**Finding the biaxial strain in the (0001) plane that gives Rh2O3 (R-3c) a chosen density**

Using VASP with PBE, runs at several values of the biaxial strain in the (0001) plane are made until the density of Rh2O3 (R-3c) is within 0.01 g/cm³ of 7.63 g/cm³. Runs are available only at the following settings: 0, +1, +2 and +3 %.

A first run at 0 % yields 7.77 g/cm³. Going to +2 % is the natural next step, because the value is too high and stretching a crystal usually lowers its density. The run at +2 % gives 7.65 g/cm³. The last step went the right way but not far enough, so the next run goes further, to +3 %. It gives 7.59 g/cm³. No setting meets the tolerance. The target of 7.63 g/cm³ lies between the results for +2 % and +3 %, but neither is close enough. The closest is +2 %, with 7.65 g/cm³. A straight line between the two results reaches 7.63 g/cm³ at about +2.3 %.